A search over biaxial strain in the (001) plane for a given maximum zone-centre phonon frequency without LO shift in Al2Ga2As3P (P-4m2)

The question is at which biaxial strain in the (001) plane the maximum zone-centre phonon frequency without LO shift of Al2Ga2As3P (P-4m2) reaches 434.9 cm⁻¹, to within 0.7 cm⁻¹. We answer it by calculation with r2SCAN in the unnamed plane-wave code. It is worth stating the constraint explicitly: the only settings available for runs are -1, -0.5, 0, +0.5 and +1 %.

A first run at 0 % yields 427.1 cm⁻¹. The result lies below the target, and one run alone does not tell us the direction. At +1 % we get 419.6 cm⁻¹. The straight line through the two most recent results crosses the target close to -1.04 %. So we run at -1 %, the nearest setting, and get 434.5 cm⁻¹. With this the target of 434.9 cm⁻¹ is reached within the tolerance, and the search ends after three runs.